## Selecting, from crystals with the zinc-blende structure, a crystal of given minimum direct gap

Among 11 crystals with the zinc-blende structure, one with a minimum direct gap of 2.776 eV within 0.200 eV is sought. Candidates are calculated one after the other with HSE06@PBE using GPAW. Prior to these calculations, the crystal structures were relaxed with LDA.

For all candidates, the mean atomic mass is known in advance and is given below.

| candidate | mean atomic mass (u) |
|---|---|
| AlSb | 74.37 |
| BP | 20.89 |
| InP | 72.90 |
| MgO | 20.15 |
| CdTe | 120.00 |
| SrO | 51.81 |
| ZnS | 48.72 |
| GaP | 50.35 |
| CdSe | 95.69 |
| ZnSe | 72.18 |
| AlN | 20.49 |

The choice of candidates draws on earlier results for crystals with the zinc-blende structure, which indicate that a higher mean atomic mass mostly goes together with a smaller minimum direct gap. The search begins with AlN, for which the calculation gives 5.746 eV. To lower the result, a candidate with a higher mean atomic mass is selected, namely AlSb (74.37 u). It yields 2.362 eV. Drawing a straight line through the two most recent results, the target corresponds to a mean atomic mass of roughly 67.78 u. Among the candidates left, ZnSe, with 72.18 u, lies closest, and its calculation gives 2.524 eV. The result is below the target, which points to a crystal with a lower mean atomic mass. For SrO, with a mean atomic mass of 51.81 u, the value obtained is 4.979 eV. After four runs, the search ends without a match. The results so far, read together with the rule that guided the search, place the wanted crystal at a mean atomic mass between 51.81 u and 72.18 u. However, none of the remaining candidates falls within this interval. The closest result was that of ZnSe, at 2.524 eV, against a target of 2.776 eV.